Calculations with PW91 in GPAW are used to find which of 11 sheets that contain germanium has an electron affinity of 4.304 eV, within 0.090 eV. They are made for one candidate at a time. A word on the structures: they were relaxed with PBE before the calculations reported here.

Earlier calculations give the band gap of every candidate. These values are collected in the following table.

```
candidate,band gap (eV)
Ge2SnSb6Te12,0.7
Ge4Te3Se,0.9
GeO,2.0
SiGeSn2Se8,0.2
GeSe,1.2
GeSnSe4,0.3
Ge2BrN,0.7
GeBiSbSe4,0.8
Ge2TeSe,1.0
Ge2IN,0.9
Ge4TeSe3,1.0
```

In earlier results for sheets that contain germanium, the crystals whose band gap is larger mostly have an electron affinity that is smaller. This trend guides the choice.

The search starts with GeSnSe4. Its electron affinity is 5.623 eV.

To bring the value down, we move to a larger band gap and take Ge4TeSe3, at 1.0 eV. The calculation gives 3.438 eV.

To bring the value up, we move to a smaller band gap and take Ge2SnSb6Te12, at 0.7 eV. The calculation gives 4.286 eV.

With this, the crystal that matches the target of 4.304 eV has been found.